**Dependence of the density of Sr2VO4 (I4/mmm) on biaxial strain in the (110) plane**

At which biaxial strain in the (110) plane does the density of Sr2VO4 (I4/mmm) equal 5.421 g/cm³, within 0.010 g/cm³? The question is answered by PBEsol calculations in Quantum ESPRESSO 7.5. Calculations can be carried out only at the following settings: -1.5, -0.75, 0, +0.75 and +1.5 %.

At +0.75 %, the first run yields 5.316 g/cm³.

At this stage the result was too low. It is known that stretching a crystal usually lowers its density. Accordingly, the search moved to -0.75 %, where the calculated value was 5.424 g/cm³.

This result lies within the tolerance, and the search ended.

An interpolation between the runs gives about -0.708 % for exactly 5.421 g/cm³.